We seek the biaxial strain in the (001) plane that brings the band gap of GeO2 (C2/c) to 3.406 eV. The tolerance is 0.005 eV. Calculations use PBE in GPAW 26.7.0. Calculations are available only at -0.8, 0, +0.8 and +1.6 %.

The search begins at +0.8 %, with a result of 3.376 eV. Too low so far. With one run, the way is unclear. We test -0.8 %, which gives 3.436 eV. A linear estimate from the last two runs gives about 0.00 %. We run at 0 %, the closest setting, and obtain 3.409 eV. The result lies within the tolerance. The search ends after three runs.